### Mg3As2 (Pn-3m): solving for the biaxial strain in the (001) plane at a given density

Question: at which biaxial strain in the (001) plane does the density of Mg3As2 (Pn-3m) reach 3.19 g/cm³, within 0.01 g/cm³? We answer it with calculations using SCAN in VASP. The available settings are 0, +0.8, +1.6 and +2.4 %. There are no runs at any other setting.

The first calculation, at +1.6 %, yields 3.12 g/cm³. We know that stretching a crystal usually lowers its density. With the current value too low, that points to 0 %, and the run there gives 3.19 g/cm³. 3.19 g/cm³ at 0 %: on target. In total, two runs.